The question is which of 13 crystals of space group R-3c has a minimum direct gap of 1.716 eV, within 0.200 eV. I answer it by calculating the candidates one after another with r2SCAN in VASP. Before choosing, I collected the mean nearest-neighbour distance of each candidate from earlier calculations, as shown in the following table.

```
candidate  mean nearest-neighbour distance (Å)
LaScO3                                  2.1488
LuBO3                                   1.5521
Cs6Br4O                                 3.1742
LaLuO3                                  2.2261
AlBiO3                                  2.0044
LiNO3                                   1.4308
SrHfO3                                  2.1659
LaAlO3                                  2.0253
GaBO3                                   1.5020
Sr3As2                                  3.0822
Ta4Ag2O11                               2.0517
YAlO3                                   1.9587
KBe2BO3F2                               1.5904
```

I used a trend from earlier results for crystals of space group R-3c. Those with a larger mean nearest-neighbour distance mostly have a smaller minimum direct gap.

First I calculated LuBO3, and the minimum direct gap is 6.084 eV. Since the result is too high, I moved to Sr3As2, whose mean nearest-neighbour distance is larger at 3.0822 Å. The result is 1.283 eV. Since the result is too low, I moved to LaLuO3, whose mean nearest-neighbour distance is smaller at 2.2261 Å. The result is 4.417 eV. At this stage I have no further candidate to try. According to my results and the rule behind the search, the mean nearest-neighbour distance of the wanted crystal should be between 2.2261 Å and 3.0822 Å, and none of the untried crystals lies there. The closest I reached was 1.283 eV, for Sr3As2.